We determine, through calculations with PBE in VASP 6.6.1, the pressure at which the mean nearest-neighbour distance of GaInSb2 (P3m1) equals 2.70 Å within 0.01 Å. Only the settings 0, 0.5, 1 and 2 GPa were available for the calculations, and any answer must be drawn from them.

We begin at 0 GPa, which yields 2.74 Å. The value so far was too high. Because pressure usually brings the atoms closer together, the next run used 0.5 GPa, which gave 2.73 Å. Drawing a straight line through the last two results places the target near 2.00 GPa. The run at 2 GPa, the nearest possible setting, gives 2.70 Å. This lies within the tolerance, so the search ends here.

All of these runs are collected in the following table in the order in which they were carried out.

```
pressure (GPa)  mean nearest-neighbour distance (Å)
0                                              2.74
0.5                                            2.73
2                                              2.70
```